Search over strain along [0001] under uniaxial stress for a given transverse strain of In7As2P5 (R3m)

For In7As2P5 (R3m), we look for the strain along [0001] under uniaxial stress at which the transverse strain equals 0.410 % within a tolerance of 0.060 %. The answer is found by running PBEsol calculations in VASP at several settings. Because runs are possible only at -2.4, -1.2, +1.2 and +2.4 %, any setting outside this list lies beyond what the data set can address.

The first run, at +1.2 %, gives −0.270 %. The result up to here was too low. Given that a crystal that is stretched in one direction usually shrinks across it, the appropriate next setting was −1.2 %, and it gave 0.288 %. The last step went in the right direction but not far enough, so the next run is made further on, at −2.4 %, and gives 0.596 %. Although the target of 0.410 % lies between the results of −2.4 % and −1.2 %, which are neighbours among the available settings, neither result is within the tolerance, so no setting was found. Of the two, −1.2 % is closer, at 0.288 %, and a straight line through both results reaches the target near −1.7 %.